Our goal here: a density of states near the Fermi level of 0.529 states/eV per atom for VWSi4 (Cmmm), within 0.020 states/eV per atom, by choosing the right thickness of a film with (010) faces. All runs are done with r2SCAN in GPAW. The available settings are 3.9, 7.8, 11.7 and 15.6 Å. Nothing in between can be computed.

Starting at 7.8 Å, we obtain 0.581 states/eV per atom. Too high so far. To see which way the value moves, we try 3.9 Å and get 1.076 states/eV per atom. We moved away from the target, so the next run is at 15.6 Å, on the other side. It gives 0.485 states/eV per atom. With the target between the results at 7.8 Å and 15.6 Å, the next setting is 11.7 Å, which gives 0.536 states/eV per atom. This value is close enough to the target, and we stop after four runs.

The table below lists every run described above, in the order in which it was made.

```
thickness (Å),DOS within 0.2 eV of the Fermi level (states/eV per atom)
7.8,0.581
3.9,1.076
15.6,0.485
11.7,0.536
```